The question addressed is at which biaxial strain in the (0001) plane the density of ZrMoN2 (P-6m2) reaches 6.91 g/cm³, within 0.01 g/cm³. This is answered by vdW-DF-cx calculations in SIESTA. Only the settings -0.5, 0, +0.5 and +1 % are available for the runs.

A first run was made at 0 %, giving 7.02 g/cm³. The value obtained so far is too high. Since stretching a crystal usually lowers its density, the next run is made with +1 %, which gives 6.91 g/cm³. The result lies within the tolerance of the target, and no further runs are made. In total, two runs were required.